We want the mean nearest-neighbour distance of Al2AsP (P-4m2) to be 2.4065 Å, give or take 0.0010 Å. The setting we change is the biaxial strain in the (001) plane. Each run is a PBEsol calculation in Quantum ESPRESSO. Only a fixed set of settings can be run: -1, 0, +1 and +2 %.

The first run, at 0 %, gives 2.3987 Å.

With the value too low, we look to what we know: stretching a crystal usually moves its atoms apart. This points to +2 %, which gives 2.4149 Å.

A straight line through the last two points meets the target at roughly +1.0 %. So we try +1 % next. The result is 2.4068 Å.

The search ends here, after three runs, since this result meets the target within the tolerance.